At what strain along [110] under uniaxial stress does the volume per atom of MgZn3O4 (P-4m2) reach 12.427 Å³, to within 0.004 Å³? We answer this with calculations using MACE-MPA-0 in MACE. Runs are available only at 0, +1.5, +3 and +4.5 %, and no intermediate settings may be used.

Starting at 0 %, we find 12.367 Å³. So far the value is too low. Since stretching a crystal usually gives it more volume, the next setting should lie on the side that corrects this, and we therefore try +3 %, which gives 12.425 Å³. This falls within the tolerance, and with it the search ends after two runs in all.